# Biaxial strain in the (110) plane required for a target minimum direct gap of AlN (rock salt)

The biaxial strain in the (110) plane is sought at which AlN (rock salt) has a minimum direct gap of 7.62 eV within 0.03 eV. Each run is an HSE06 calculation in VASP 6.6.1. Structures had been relaxed with r2SCAN before these calculations. The accessible settings are limited to -4.5, -3, -1.5 and 0 %.

The first run, at 0 %, gives 7.20 eV. The first run used an extreme setting and gave a value that is too low, which leaves settings on one side only. The next is -1.5 %, giving 7.44 eV. A linear estimate from the last two runs puts the target near -2.6 %. The closest setting available is -3 %, which gives 7.62 eV. The target 7.62 eV is met within the tolerance, which ends the search after three runs.